The task is to find the biaxial strain in the (001) plane at which Y3ScIn2N6 (Pmmm) has a volume per atom of 13.78 Å³, allowing a deviation of 0.04 Å³. To do so, we perform calculations with PET-OMAD-S in UPET. The available settings are limited to 0, +1, +2 and +3 %, and the answer must be sought among these.

At 0 %, the calculated value is 13.30 Å³. The current value is too low. From physics we expect the following: stretching a crystal usually gives it more volume. Following this, we continue with +1 % and obtain 13.49 Å³. We are still short of the target, although the direction is right. We therefore proceed to +2 % and find 13.70 Å³. Since the last step brought us closer without reaching the target, we continue in the same direction to +3 %. The result is 13.91 Å³. This search finds no suitable setting. The target of 13.78 Å³ lies between the results of the neighbouring settings +2 % and +3 %, and both are outside the tolerance. The result of +2 %, 13.70 Å³, is the closer one. If we draw a straight line between the two results, it reaches the target at about +2.4 %.

For reference, every run from the preceding steps is collected in the following table, in the order of execution.

```
strain (%),volume per atom (Å³)
0,13.30
1,13.49
2,13.70
3,13.91
```